Target: a band gap on the k-point mesh of 3.0 eV, within 0.1 eV. Candidates: 11 crystals that contain vanadium. Each is calculated with PBE+U in VASP, one at a time. Gaps under 0.1 eV are given as zero.

The formation energy of each candidate is known from earlier calculations:

| candidate | structure | formation energy (eV/atom) |
|---|---|---|
| V7TlO12 | C2/m | −2.26 |
| Ca4NbVO8 | Cmmm | −3.14 |
| VAuO2 | Ama2 | −1.70 |
| Na3VCuO4 | Cmcm | −1.65 |
| K3VF7 | P4/mbm | −3.12 |
| Li3VNi3O8 | R-3m | −1.73 |
| KVTl2F6 | P-1 | −2.77 |
| YVO4 | I4_1/amd | −3.21 |
| NaVNiF6 | P4_2nm | −2.90 |
| VCr3F12 | I4/mmm | −3.07 |
| Cs2RbVF6 | P-1 | −3.18 |

Earlier data on crystals that contain vanadium show a trend. A higher formation energy mostly comes with a smaller band gap on the k-point mesh.

1. The first candidate is Li3VNi3O8. Its band gap on the k-point mesh comes out at 0.0 eV.
2. The result falls short of the target. We move to YVO4, with a lower formation energy of −3.21 eV/atom, and get 3.0 eV.

This is the crystal sought. The search ends after two runs.